The task is to find, among 9 crystals that contain vanadium, a crystal whose entropy at 298 K is 26.38 J/(K·mol of atoms) within 0.40 J/(K·mol of atoms). Each candidate is calculated in turn with PBEsol, using VASP 6.6.1. For all candidates, the mean atomic mass is known in advance:

| candidate | mean atomic mass (u) |
|---|---|
| V3Sn (Pm-3n) | 68 |
| V2RuW (Heusler) | 97 |
| VWSi4 (P4/mmm) | 58 |
| ScVO4 (Cmcm) | 27 |
| LuYV2O8 (I-4m2) | 41 |
| VSe (WC type) | 65 |
| VSi2 (I4/mmm) | 36 |
| V3Cr (Fm-3m) | 51 |
| VGaO4 (Cmcm) | 31 |

Earlier results for crystals that contain vanadium show that those with a higher mean atomic mass mostly have a higher entropy at 298 K. This guides the choice of the next candidate.

Starting with VWSi4, the entropy at 298 K comes out as 20.27 J/(K·mol of atoms).

The result is too low. With a higher mean atomic mass of 97 u, V2RuW is next and gives 27.56 J/(K·mol of atoms).

The value exceeds the target. A crystal with a lower mean atomic mass is next, V3Sn with 68 u, and it gives 30.01 J/(K·mol of atoms).

For V3Sn, the result lies further from the target than before. This shows that the mean atomic mass does not determine everything. With the result too high, VSe is chosen for its lower mean atomic mass of 65 u. It yields 26.47 J/(K·mol of atoms).

This is the crystal sought. It was found after four runs.